Using LDA in FLEUR, we compute the density of states near the Fermi level of 9 crystals of space group Im-3m one by one until a candidate reaches 1.41 states/eV per atom within 0.03 states/eV per atom. The geometries stem from an earlier relaxation at the r2SCAN level. We list the known mean atomic mass of the candidates below.

```
candidate  mean atomic mass (u)
InNi4Ge3                  70.94
GaNi4Ge3                  65.30
V7Ru                      57.21
V7Cu                      52.52
TiNi4Ge3                  62.57
V7Pt                      68.96
MnNi4Ge3                  63.45
V7Rh                      57.44
AlNi4Ge3                  59.96
```

The choice of candidates follows a trend seen in earlier results for crystals of space group Im-3m. In these, a higher mean atomic mass usually comes with a lower density of states near the Fermi level.

V7Pt comes first, with a calculated density of states near the Fermi level of 0.96 states/eV per atom.

The result lies below the target, which points to TiNi4Ge3 with its lower mean atomic mass of 62.57 u. It yields 0.71 states/eV per atom.

TiNi4Ge3 departs from the expected trend and moves the value away from the target. Other factors than the mean atomic mass play a role, and the search continues. A lower mean atomic mass should raise the result, so we calculate V7Ru, with 57.21 u, and find 1.40 states/eV per atom.

This crystal is therefore the one we look for, and the search ends.